I search for the pressure that gives Zr2Ni (I4/mcm) a lattice parameter a of 6.40 Å, within 0.01 Å. The runs use PBE in CP2K. The available runs cover 0, 1.5, 3 and 6 GPa, with nothing in between.

The first result, at 0 GPa, is 6.49 Å. The value so far is too high. Since pressure usually shortens the lattice parameters, I move to 3 GPa, which gives 6.45 Å. A straight line through the last two results points to about 6.7 GPa. I run 6 GPa, the closest setting available, and it gives 6.41 Å. This lies within the tolerance, so I stop the search.